# Finding a crystal with a chosen density among crystals of space group P4/mmm

Which of 10 crystals of space group P4/mmm has a density of 3.331 g/cm³, within 0.300 g/cm³? We calculate the density with PBE in VASP 6.6.1, one candidate after another. For all candidates, the mean atomic mass is known in advance, as the following table shows.

```
candidate  mean atomic mass (u)
KZnI3                     97.04
Ti4BeP                    38.58
GaSeS2                    53.20
CsCaF4                    41.50
CeHf3O8                   66.97
SnTe5                    126.12
TaTlO4                    74.89
LuBeSi4                   49.39
Al3C4                     18.43
HfSi4                     58.17
```

Earlier results establish a rule that holds for crystals of space group P4/mmm: the mean atomic mass and the density mostly rise together. This rule steers the search.

1. The first candidate is CeHf3O8, and its density comes out as 9.661 g/cm³.
2. This is too high, so we turn to a crystal with a lower mean atomic mass: Al3C4, with 18.43 u, which gives 2.615 g/cm³.
3. This is too low, so we turn to a crystal with a higher mean atomic mass: Ti4BeP, with 38.58 u, which gives 2.948 g/cm³.
4. A straight line through the last two results crosses the target at a mean atomic mass near 61.76 u. We therefore calculate HfSi4, whose mean atomic mass of 58.17 u is closest, and get 3.329 g/cm³.

The result matches the target within the tolerance, which identifies this crystal as the one sought.